## Finding the biaxial strain in the (110) plane at which SiO2 (Fd-3m) reaches a given in-plane stress

We want to find the biaxial strain in the (110) plane that brings the in-plane stress of SiO2 (Fd-3m) to 2.511 GPa, with a tolerance of 0.500 GPa, using PW91 calculations in SIESTA. The setting cannot be varied freely here, because results can be obtained at -2, -1, +1 and +2 % and at no other values.

At -2 %, the starting point, the result is -4.750 GPa. At this stage the value is too low. It is known that more stretching needs more tensile stress, and so the setting +1 % should bring the value closer to the target. The run gives 2.364 GPa. This is within the tolerance of the target, so the search ends here.